Picking a crystal by its effective hole mass from crystals of three elements

Suppose we need an effective hole mass of 0.320 mₑ, within 0.050 mₑ, and have 10 crystals of three elements to choose from. Using vdW-DF-cx in VASP, we calculate the effective hole mass of one candidate after another. The crystal structures were relaxed beforehand with another method, PBE. Each candidate's minimum direct gap is known from earlier calculations and is shown below.

| candidate | structure | minimum direct gap (eV) |
|---|---|---|
| Zn4BeTe5 | I-4m2 | 1.35 |
| Zn3Te2Se | Cmc2_1 | 0.88 |
| Al5As2P3 | Imm2 | 1.45 |
| MgGeO2 | C2/m | 2.65 |
| PbTiO3 | P4mm | 2.86 |
| MgZnO2 | Cm | 1.89 |
| Zn4BeS5 | I-4m2 | 2.35 |
| K4NaCl5 | C2/m | 5.12 |
| Mg2Zn3O5 | R3m | 1.31 |
| HfSiC2 | P6_3mc | 1.06 |

Earlier results show a rule for crystals of three elements: if the minimum direct gap is larger, the effective hole mass is mostly larger too. The choice follows this rule.

The calculation for Zn4BeTe5, the first candidate, gives 0.207 mₑ. This lies below the target. A crystal with a larger minimum direct gap comes next, namely Al5As2P3 (1.45 eV), and the result is 0.303 mₑ. That is close enough to the target of 0.320 mₑ, so this crystal is the answer.